The question here is at which share of Sn replaced by Ge the lattice parameter c of SnO2 (rutile) reaches 2.9934 Å, within 0.0200 Å. Calculations with PBEsol+D3(BJ) in SIESTA are used to answer it. Only the settings 0, 25, 50, 75 and 100 % were available for the runs.

First, 25 % is tried, giving 3.1713 Å.

This is too high, and a single run does not show which way to go, so a second run is made at 75 %. It gives 3.0062 Å. With this value inside the tolerance, the search is complete after two runs.